The goal is to find the strain along [1-100] under uniaxial stress at which the transverse strain for TiB2 (P6/mmm) comes to -0.161 %, within 0.030 %. I ran PBEsol calculations in the unnamed plane-wave code at several settings. Keep in mind that runs are only possible at -2.4, -1.2, +1.2 and +2.4 %, so the answer has to be one of those settings.

I started at +2.4 % and got -0.315 %. As the value is too low and a crystal that is stretched in one direction usually shrinks across it, the search shifts to -1.2 %. That run gave 0.174 %. Drawing a straight line through the last two results puts the target at roughly +1.3 %. The closest available setting, +1.2 %, gives -0.163 %. That sits within the tolerance of the target, so no further runs are needed. Total: three runs.